## Maximum zone-centre phonon frequency without LO shift of crystals that contain gallium: selection of a candidate

This section searches 11 crystals that contain gallium for a maximum zone-centre phonon frequency without LO shift of 689 cm⁻¹, with a tolerance of 20 cm⁻¹. The maximum zone-centre phonon frequency without LO shift of each candidate is computed in turn with VASP 6.6.1 at the PBEsol level.

For each candidate, the mean nearest-neighbour distance is already known from earlier calculations and is shown in the table.

| candidate | structure | mean nearest-neighbour distance (Å) |
|---|---|---|
| Al2Ga3As2P3 | R3m | 2.383 |
| LiGaInPt | F-43m | 2.739 |
| Ga2InCu | P4/mmm | 2.871 |
| AlGa5N6 | R3 | 1.923 |
| GaSb3P4 | Cm | 2.546 |
| GaP | R-3m | 2.286 |
| ScGa2N3 | P3m1 | 1.969 |
| Na2GaH4ClO4 | P4/nmm | 1.394 |
| AlGaIn2N4 | P-42m | 1.980 |
| Al2Ga2InSb5 | R3m | 2.673 |
| Ga6SbAsP4 | Cm | 2.381 |

The choice was guided by earlier results for crystals that contain gallium, in which a larger mean nearest-neighbour distance mostly comes with a lower maximum zone-centre phonon frequency without LO shift.

GaP is calculated first. Its maximum zone-centre phonon frequency without LO shift is 459 cm⁻¹. The result is too low, so a crystal with a smaller mean nearest-neighbour distance is chosen next: ScGa2N3, with 1.969 Å. It gives 688 cm⁻¹. Since the result agrees with 689 cm⁻¹, this crystal is the one that was looked for.